**A target in-plane stress for MgZn5O6 (C222): search over the biaxial strain in the (010) plane**

The task is set for MgZn5O6 (C222). At which biaxial strain in the (010) plane does its in-plane stress come to 0.7 GPa, within 0.2 GPa? Calculations with PBEsol in VASP are used to answer this. The runs are limited to -1.6, -0.8, +0.8 and +1.6 %.

First, -0.8 % is tried. It gives -0.8 GPa. +1.6 % is chosen next. The reason is that the current value is too low and more stretching needs more tensile stress. The run at +1.6 % gives 1.4 GPa. The last two runs are joined by a straight line. It meets the target at about +0.84 %. At +0.8 %, the nearest setting, 0.8 GPa is found. This lies within the tolerance of the target. The search is finished after three runs.